On the biaxial strain in the (0001) plane required for a given volume per atom of Sc3AlIn2N6 (P3m1)

For Sc3AlIn2N6 (P3m1), the biaxial strain in the (0001) plane is sought at which the volume per atom comes to 11.296 Å³, within 0.010 Å³. Each run is a calculation with CHGNet 0.3.0+D3(BJ) in the chgnet package. The set of settings at which calculations were possible is limited to -0.75, 0, +0.75 and +1.5 %.

The starting point is 0 %, for which the calculation returns 11.125 Å³. At this stage the result is too low. It is known that stretching a crystal usually gives it more volume, and the search therefore moves to +1.5 %. This setting gives 11.296 Å³. With this result inside the tolerance, the search is complete after two runs.